The question was which share of P replaced by As brings the maximum zone-centre vibration frequency of LiZnP (half-Heusler) to 398 cm⁻¹, give or take 2 cm⁻¹. I answered it with PBEsol runs in VASP 6.6.1. We can only run it at 0, 25, 50, 75 and 100 %.

I started at 25 %. That gave 409 cm⁻¹.

That was above the target, and one run can't show the direction. A second run at 75 % gave 385 cm⁻¹.

A straight line through the last two runs reaches the target at about 48 %. The nearest available setting is 50 %. It gave 399 cm⁻¹.

This lies within the tolerance of the target. The search took three runs.